Finding the strain along [0001] under uniaxial stress at which B5As2P3 (R3m) reaches a given mean nearest-neighbour distance

For B5As2P3 (R3m), the mean nearest-neighbour distance depends on the strain along [0001] under uniaxial stress. Using PET-OMAD-S in UPET 0.3.1, we search for the strain along [0001] under uniaxial stress that gives 1.984 Å, within 0.002 Å. Consider only -3, -1.5, 0, +1.5 and +3 %, since runs at any other setting are not possible here.

The run at −1.5 % returns 1.961 Å. With the value too low, the next setting is chosen on the side indicated by the fact that stretching a crystal usually moves its atoms apart. This is +1.5 %, and the result is 1.985 Å.

The tolerance is satisfied, and the search is complete. Interpolated between the runs, the setting for exactly 1.984 Å is about +1.37 %.